Among 10 crystals of space group R3m, we look for one whose maximum zone-centre phonon frequency without LO shift equals 1080 cm⁻¹, within 20 cm⁻¹, calculating one candidate after another with PET-OMat-S in UPET. The following table lists the mean nearest-neighbour distance for each candidate, taken from earlier calculations.

| candidate | mean nearest-neighbour distance (Å) |
|---|---|
| MgZn4Te2Se3 | 2.53 |
| HfWSiC | 2.30 |
| AlAuSeS | 2.59 |
| GaIn4Sb2As3 | 2.67 |
| SiGe2Pb | 2.51 |
| Ga4InSb3As2 | 2.59 |
| Ti3TaCo8 | 2.48 |
| Sc4AlIn2N7 | 2.24 |
| Al3CoN | 1.90 |
| GdB3C3 | 1.66 |

The search draws on earlier results for crystals of space group R3m, which show that a larger mean nearest-neighbour distance mostly comes with a lower maximum zone-centre phonon frequency without LO shift.

A calculation on HfWSiC opens the search and returns 643 cm⁻¹.

To bring the result up toward the target, we choose a smaller mean nearest-neighbour distance: GdB3C3 with 1.66 Å, giving 1074 cm⁻¹.

With this result, the crystal matches the target, and the search finishes.